**Search over biaxial strain in the (001) plane for a target in-plane stress of MgZn2O3 (Imm2)**

At which biaxial strain in the (001) plane does the in-plane stress of MgZn2O3 (Imm2) reach −1.359 GPa, within 0.100 GPa? Rigid-ion Morse calculations in LAMMPS answer this. Runs can be done only at -1.6, -0.8, +0.8 and +1.6 %.

We start at +1.6 % and obtain 1.001 GPa. The current result is too high. Because more stretching needs more tensile stress, the step goes to −0.8 %. It gives −0.608 GPa.

From a straight line through the last two points, the target lies at about −1.92 %. At −1.6 %, the nearest available setting, the run gives −1.321 GPa. The result is close enough to −1.359 GPa, and the search ends here.